Using biaxial strain in the (0001) plane to steer Al3In2N5 (R-3m) toward a chosen density

The aim is to find the biaxial strain in the (0001) plane at which Al3In2N5 (R-3m) has a density of 5.92 g/cm³, to within 0.02 g/cm³. The runs use PBE in VASP 6.6.1. The settings available for the runs are -1.2, 0, +1.2 and +2.4 %, and no others.

At 0 %, the first result is 6.16 g/cm³. Because stretching a crystal usually lowers its density and the current value is too high, the next setting to try is +2.4 %. This yields 5.92 g/cm³. This is within the tolerance, so the search ends here.